Matching a target band gap among crystals that contain sulfur

Among 13 crystals that contain sulfur, one with a band gap of 3.367 eV, within 0.100 eV, was sought. Candidates were calculated one after another with LDA, using Quantum ESPRESSO. Values of formation energy from earlier calculations were available for all candidates and are given below.

```
candidate    structure  formation energy (eV/atom)
Ge3TeSeS          P3m1                      −0.208
Ti3Cr3S             Cm                      −0.215
ZrPbS3            Pnma                      −1.266
ZnSnS2          P4/mmm                      −0.129
NiS             P4/nmm                      −0.423
Li2NbOsS6           R3                      −0.787
ReWTe2S2         P-6m2                      −0.207
ReMoC2S2          P2/m                       0.444
Na2SO4            Fddd                      −2.141
MgS        zinc blende                      −1.512
MgSnSeS            R3m                      −0.894
ScInCS            P3m1                      −0.349
Cd6SeS5           P3m1                      −0.645
```

The choice of candidates followed earlier results for crystals that contain sulfur, in which a higher formation energy mostly came with a smaller band gap. The calculation for Ge3TeSeS, the starting candidate, gave 0.273 eV. The result was too low, so a crystal with a lower formation energy was taken next: MgS, whose formation energy is −1.512 eV/atom. It gave 3.360 eV. With this result the crystal sought was found, and no further candidates were calculated.